## Finding the biaxial strain in the (001) plane that gives ZrHf3O8 (P-42m) a target birefringence

The goal is a birefringence of -0.1521, within 0.0030, for ZrHf3O8 (P-42m), and the setting we vary is the biaxial strain in the (001) plane. All runs use PBEsol in VASP. Because runs can only be done at -1, 0, +1 and +2 %, the question has to be settled at one of these settings.

The first run, at 0 %, gives -0.1087. Because the result is too high and the trend is not yet known, a second calculation follows at +1 %, with -0.1314. A linear estimate based on the last two runs suggests about +1.9 %, so the next run is at +2 %, which comes out at -0.1539. This lies within the tolerance of the target, so the search ends here, after three runs.